This run series determines the strain along [010] under uniaxial stress at which the transverse strain of SiGe6Pb (Amm2) reaches 0.171 %, within 0.040 %. Each run is a PBEsol+D3 calculation in GPAW. Only the settings -1.6, -0.8, +0.8 and +1.6 % are available for runs.

The starting setting is +1.6 %. The calculated value there is -0.396 %. The value so far is too low. Since a crystal that is stretched in one direction usually shrinks across it, the next setting is taken from the side this points to. That setting is +0.8 %. It gives -0.197 %. A linear estimate from the last two runs puts the target near -0.68 %. The closest setting that can be used is -0.8 %. It gives 0.190 %. The target of 0.171 % is reached within the tolerance. The search stops after three runs.